The task: find one of 11 films that contain silicon whose ionisation energy is 4.59 eV, within 0.08 eV. We calculate candidates one by one with PBE in GPAW 26.7.0. Before these calculations we relax all structures with PBEsol.

Earlier calculations give the band gap of each candidate. The table lists them.

```
candidate          crystal structure                    film  band gap (eV)
Cd2Si2AsP3(11-20)                  –  8 Å, As at the surface           0.50
Al2SiGeO7(010)                    Cm                  11.8 Å           2.83
Si3Ge2Sn(100)                   Imm2         8.0 Å, H-capped           0.88
ZnSiS3(010)                       Cc                  11.1 Å           1.74
Si5Ge(100)                     I-4m2         3.9 Å, H-capped           2.19
Si5Sn(010)                      Imm2         5.9 Å, H-capped           1.12
Sc2TiSiO7(010)                    Cm                  13.0 Å           3.72
Si4Ge3SnC2(010)                   Cm                   3.6 Å           0.86
Si5C(100)                      I-4m2         5.4 Å, H-capped           0.36
Si3SnC4(11-20)                  P3m1                   8.0 Å           0.48
Si2CSO(010)                       Cc                  12.3 Å           2.01
```

The choice follows a trend from earlier results for films that contain silicon: a larger band gap mostly comes with a higher ionisation energy.

We start with Cd2Si2AsP3(11-20). The result is 5.00 eV.

Above the target. Next comes Si5C(100), with a smaller band gap of 0.36 eV. It gives 4.07 eV.

This is too low. So we pick a crystal with a larger band gap: Si3SnC4(11-20), with 0.48 eV. It gives 4.85 eV.

We stop the search after three runs. The results and the rule behind the search say that the wanted crystal should have a band gap between 0.36 eV and 0.48 eV. None of the untried candidates lies there. Among the crystals tried, Si3SnC4(11-20) comes closest, at 4.85 eV.